The density of states near the Fermi level of crystals that contain lanthanum and a search for a target value

The task is to find which of 10 crystals that contain lanthanum comes to a density of states near the Fermi level of 0.97 states/eV per atom, allowing 0.02 states/eV per atom. The candidates are calculated with optB88-vdW in SIESTA 5.4.2, one at a time. For the relaxation of the crystal structures, PBE was used, a different method from the one behind these values. For every candidate, the mean atomic mass is already available, as shown below.

| candidate | mean atomic mass (u) |
|---|---|
| La2AlBiO6 (P4/mmm) | 61.0 |
| La2FeCoO6 (P4/mmm) | 48.9 |
| La2MoSbS2 (P-4m2) | 93.3 |
| La2Al3Fe (R-3m) | 69.1 |
| La2TiFeO6 (P4/mmm) | 47.8 |
| LaRhGe3 (I4mm) | 91.9 |
| LaAlPb (I4_1md) | 124.4 |
| La2MoSbSe2 (P-4m2) | 108.9 |
| La2MoSbTe2 (P-4m2) | 125.1 |
| LaTiAl2O6 (P4/mmm) | 33.7 |

For crystals that contain lanthanum, previous calculations suggest that a higher mean atomic mass usually goes together with a higher density of states near the Fermi level. The search made use of this trend.

Starting with La2FeCoO6, the density of states near the Fermi level comes out as 0.57 states/eV per atom.

The result lies below the target, so La2MoSbS2 is tried next, as its mean atomic mass is higher (93.3 u). It gives 0.77 states/eV per atom.

Since the result is below the target, a crystal with a higher mean atomic mass is chosen next. This is La2MoSbSe2, whose mean atomic mass is 108.9 u, and it gives 0.81 states/eV per atom.

This is too low, so the next candidate has a higher mean atomic mass: La2MoSbTe2, with 125.1 u. It gives 0.98 states/eV per atom.

This matches the target of 0.97 states/eV per atom within the tolerance, so the search among the crystals ends here.